At which pressure does the band gap of Sr2MnGeO6 (P-3m1) reach 1.27 eV, within 0.01 eV? We answer this with a series of PBEsol calculations in VASP 6.6.1. Only the settings 0, 1.5, 3, 4.5 and 6 GPa were available for the calculations, and any answer must be drawn from them.

At 0 GPa, the initial run gives 1.29 eV.

With the first run at a limit of the range and its value too high, the search could move in one direction only. It turned next to 1.5 GPa, and the result was 1.26 eV. The value is therefore acceptable, and the search concludes after two runs in total.